Here we search 9 crystals of space group P-3m1 for a density of 5.35 g/cm³. The tolerance is 0.20 g/cm³. We calculate one candidate after the other with PBE in VASP 6.6.1. Here is the mean atomic mass of each candidate. These values are already known.

| candidate | mean atomic mass (u) |
|---|---|
| Lu2SiF2 | 83.20 |
| Zn3BH9 | 16.62 |
| Mg8H | 21.72 |
| K2PtO2 | 61.05 |
| SnBiO2 | 89.92 |
| Sn2TeS3 | 76.87 |
| Tb2GeO | 101.62 |
| KFeO2 | 31.74 |
| NaTi2Pt3 | 117.33 |

Earlier results give us a rule of thumb for crystals of space group P-3m1. When the mean atomic mass is higher, the density is mostly higher too. This guides which candidate we try.

We begin with K2PtO2 and get 4.74 g/cm³. This is too low, so we go to a crystal with a higher mean atomic mass. That is Sn2TeS3, with 76.87 u. Its result is 5.28 g/cm³. That is close enough to 5.35 g/cm³. This crystal is the one we wanted.